Search for ScB2 (P6/mmm): at what pressure is the basal-plane Drude plasma energy equal to 5.722 eV, within 0.009 eV? Each run is a PBE calculation in GPAW 26.7.0. Runs are available only at 0, 3, 6 and 12 GPa.

Run 1 at 0 GPa gives 5.676 eV. The first run sat at an extreme setting and came out too low. That leaves settings on one side only. 3 GPa is next. It gives 5.723 eV. This meets the target of 5.722 eV. No further runs. Interpolating between the runs gives about 2.94 GPa for exactly 5.722 eV.